## Pressure as a control on the density of Mg2Sn (Fm-3m)

The task is to find the pressure at which Mg2Sn (Fm-3m) has a density of 3.67 g/cm³, to within 0.04 g/cm³. The calculations use LDA in the unnamed code. Only the settings -2, -1, 0, 0.9, 2.1, 4.5, 9, 15 and 30 GPa are available for runs.

A first run at 0 GPa returns 3.76 g/cm³. So far the result is too high. We know that pressure raises the density. This points to -2 GPa as the next setting, which gives 3.58 g/cm³. A straight line through the last two points hits the target at about -1.00 GPa. At -1 GPa, the closest available, we obtain 3.67 g/cm³. The deviation from the target of 3.67 g/cm³ is within the tolerance, so no further runs are needed.